Finding the share of C replaced by Si that gives NbC (rock salt) a chosen lattice parameter a

The question is at which share of C replaced by Si the lattice parameter a of NbC (rock salt) reaches 4.4880 Å. A tolerance of 0.0090 Å is allowed. Calculations with PBEsol in Quantum ESPRESSO 7.5 answer it. We can run the calculation at 0, 6.25, 12.5 and 25 %, and at no other setting.

At 0 %, the first run yields 4.4473 Å.
An extreme setting was tried first. The value there is too low. Only one direction is left open. Setting 12.5 % is run next. It yields 4.5408 Å.
Draw a straight line through the last two points. It meets the target near 5.4 %. At 6.25 %, the closest setting, we get 4.4934 Å.
This matches the target of 4.4880 Å within the tolerance. The search ends after three runs.